Calculations with PBEsol+D3 in SIESTA 5.4.2 are used to find, among 9 crystals of three elements, a crystal with a bulk modulus of 29.4 GPa, within 3.0 GPa. The candidates are treated one at a time. The following table lists the mean nearest-neighbour distance of the candidates, taken from earlier calculations.

| candidate | mean nearest-neighbour distance (Å) |
|---|---|
| KPbF3 (cubic perovskite) | 2.5625 |
| Ca3GeO (Pm-3m) | 2.5158 |
| ZnSnSe2 (R3m) | 2.5580 |
| K3NaH4 (Pm-3m) | 2.7060 |
| CaCdF4 (Pmmn) | 2.3363 |
| In2SeS (P6_3mc) | 2.5867 |
| CdZnS2 (R3m) | 2.3643 |
| AlTlSe2 (I4/mcm) | 2.6188 |
| SiSnC2 (R3m) | 1.9558 |

As earlier results for crystals of three elements show, those with a larger mean nearest-neighbour distance mostly have a lower bulk modulus, and this relationship informs the order in which candidates are examined. For CaCdF4, the first crystal considered, the bulk modulus comes out as 94.8 GPa. To lower the result, a candidate with a larger mean nearest-neighbour distance is selected, namely AlTlSe2 (2.6188 Å). It yields 37.1 GPa. A linear estimate from the last two results puts the target near a mean nearest-neighbour distance of 2.6565 Å. The closest remaining candidate is K3NaH4 (2.7060 Å), which yields 15.7 GPa. After three runs, the search ends without a match. The results so far, read together with the rule that guided the search, place the wanted crystal at a mean nearest-neighbour distance between 2.6188 Å and 2.7060 Å. However, none of the remaining candidates falls within this interval. The closest result was that of AlTlSe2, at 37.1 GPa, against a target of 29.4 GPa.